For AlGa2BN4 (P-42m), the band gap is to reach 2.830 eV, within 0.005 eV. The biaxial strain in the (001) plane needed for this is found with rev-vdW-DF2 calculations in VASP 6.6.1. The calculations cover only the settings 0, +0.75, +1.5 and +2.25 %.

The search starts at 0 %. This gives 2.860 eV. Too high a result at the end of the range leaves only one direction open. The first run gave such a result. The next run therefore uses +0.75 %. It yields 2.829 eV.

That is within the tolerance, so no further run is needed. Between the runs, an interpolation gives +0.726 % as the setting for exactly 2.830 eV.